The search covers 11 films with (11-20) faces that contain phosphorus. Target: an ionisation energy of 5.008 eV, within 0.040 eV. Each run is one PBE calculation in VASP for one candidate. From earlier calculations, the mean nearest-neighbour distance of each candidate is known:

| candidate | crystal structure | film | mean nearest-neighbour distance (Å) |
|---|---|---|---|
| Al3GaPN3(11-20) | P3m1 | 4.9 Å | 1.9139 |
| SrIn2P2(11-20) | P6_3/mmc | 4.1 Å | 2.5987 |
| Ga2In3AsP4(11-20) | R3m | 4.1 Å | 2.4138 |
| Al4Sb2AsP(11-20) | R3m | 10.5 Å | 2.5045 |
| Al5Sb2P3(11-20) | R3m | 6.1 Å | 2.4242 |
| Ga5As3P2(11-20) | R3m | 8.0 Å | 2.4044 |
| Al2SbP(11-20) | R3m | 6.2 Å | 2.4422 |
| La2ZnP2Te(11-20) | P-6m2 | 9.2 Å | 2.5741 |
| Ga2SbP(11-20) | P3m1 | 4.1 Å | 2.3981 |
| Al3B2As3P2(11-20) | R3m | 3.7 Å | 2.1155 |
| Al3SbAsP(11-20) | P3m1 | 8.2 Å | 2.4451 |

Among films with (11-20) faces that contain phosphorus, earlier results link mean nearest-neighbour distance and ionisation energy: those with a larger mean nearest-neighbour distance mostly have a lower ionisation energy. This helps us pick.

For Al3GaPN3(11-20), the first candidate, the ionisation energy is 5.109 eV. Above the target. Next candidate: Ga2SbP(11-20), with a larger mean nearest-neighbour distance of 2.3981 Å. Result: 5.319 eV. Ga2SbP(11-20) breaks the rule of thumb. Its result moved away from the target. Clearly mean nearest-neighbour distance is not the only factor. We go on. Since the result is too high, we choose a crystal with a larger mean nearest-neighbour distance. This is Al4Sb2AsP(11-20), at 2.5045 Å. Its result is 4.983 eV. That matches the target. The search stops here.